# Finding the biaxial strain in the (100) plane that gives Mn3O4 (I4_1/amd) a chosen density of states near the Fermi level

The goal is a density of states near the Fermi level of 0.231 states/eV per atom for Mn3O4 (I4_1/amd), with a tolerance of 0.005 states/eV per atom. We vary the biaxial strain in the (100) plane and calculate each case with PBEsol in the unnamed code. The available settings are limited to -1, 0, +1 and +2 %. Other settings cannot be computed.

At 0 %, the starting point, the value comes out as 0.286 states/eV per atom.

That is too high. One run does not show which way to go, so a second run follows at -1 %. It gives 0.327 states/eV per atom.

A linear estimate from the last two runs puts the target at about +1.3 %. The closest setting we can use is +1 %, and it gives 0.256 states/eV per atom.

A straight line through the last two runs reaches the target at about +1.7 %. The nearest available setting is +2 %, which gives 0.232 states/eV per atom.

The result lies within the tolerance, so no further runs are needed.

The runs described so far are gathered below. Each row is one run, listed in the order in which it was made.

```
strain (%)  DOS within 0.4 eV of the Fermi level (states/eV per atom)
0                                                               0.286
-1                                                              0.327
1                                                               0.256
2                                                               0.232
```